Calculations with PBE in VASP serve to locate the biaxial strain in the (11-20) plane at which Sc3Al2N5 (R-3m) reaches a volume per atom of 10.17 Å³, within 0.02 Å³. Runs are possible at -1, 0, +1 and +2 % only, so the answer has to be one of these settings.

A first run is made at 0 % and gives 10.31 Å³. It is known that stretching a crystal usually gives it more volume. With the current value too high, this points to -1 %, and the result there is 10.16 Å³. That result lies close enough to 10.17 Å³, so no further run is needed.